There are 12 crystals of three elements to choose from. We want one whose minimum direct gap is 0.55 eV, to within 0.10 eV. The minimum direct gap is calculated for each candidate in turn, with SIESTA 5.4.2 at the LDA level. We did not relax the structures again here. They had already been relaxed with PBEsol. Known values of mean atomic mass for the candidates:

```
candidate  structure  mean atomic mass (u)
TiCO4         P6_3mc                    21
CdPO3             R3                    38
Zr2HfO6        P-3m1                    51
AlGaO3           R-3                    29
Sr5As3H     P6_3/mcm                    74
HfTi3O8           Cm                    38
LiAgS2          Pnnm                    45
AlInAs2          R3m                    73
ZnCdSe2         P3m1                    84
TiSe2O6       P2_1/c                    34
MgHgSe2           Pm                    96
Zn2SeS            Cm                    60
```

The choice is guided by earlier results for crystals of three elements. They show that a higher mean atomic mass mostly comes with a smaller minimum direct gap.

First up is AlGaO3, with a minimum direct gap of 4.20 eV. This is too high. So we pick a crystal with a higher mean atomic mass: MgHgSe2, at 96 u. It gives 0.49 eV. This crystal matches the target within the tolerance. The search is done.